For AlGa5N6 (Cm), we look for the biaxial strain in the (100) plane that brings the volume per atom to 11.184 Å³, allowing a tolerance of 0.040 Å³. Each run is a PET-MAD-S 1.6 calculation in UPET. The settings open to us are limited to 0, +1.5, +3 and +4.5 %, so only these can be considered.

The first run, at +3 %, gives 11.683 Å³.

The result is too high. Physics helps with the next choice here: stretching a crystal usually gives it more volume. Following this, we move to 0 %, which gives 11.209 Å³.

This value is close enough to the target, so the search is finished.